The question is this. At what strain along the line at right angles to a shortest lattice vector under uniaxial stress does the minimum direct gap of GaTe (single layer) reach 2.150 eV, within 0.030 eV? We answer it with r2SCAN calculations in GPAW 26.7.0. The available settings are 0, +1.5, +3 and +6 %. No others can be run.

We start at +6 %. The result is 1.687 eV. The first setting was the outermost one available. Its value was too low. So the remaining choices all lie on one side. We try +3 % next and obtain 1.986 eV. A linear estimate from the last two points puts the target near +1.4 %. We run at +1.5 %, the closest setting on offer, and get 2.137 eV. That is close enough to 2.150 eV. The search stops after three runs.